# Finding the biaxial strain in the (001) plane that gives TiTaCo3Ru3 (P4mm) a chosen mean nearest-neighbour distance

We want to find the biaxial strain in the (001) plane at which TiTaCo3Ru3 (P4mm) has a mean nearest-neighbour distance of 2.587 Å, within 0.001 Å. To find it, we use calculations with PET-OMat-S, carried out in UPET. Calculations are available only at the following settings: -3, -2, -1 and 0 %.

We start at 0 % and obtain 2.594 Å. The value so far is too high. Since stretching a crystal usually moves its atoms apart, the next setting should lie on the side this indicates, so we try −2 %. It gives 2.579 Å. Taking the last two runs and joining them with a straight line, we expect the target at roughly −0.9 %. The closest available setting, −1 %, gives 2.587 Å. The search therefore ends after three runs, since the result is within the tolerance.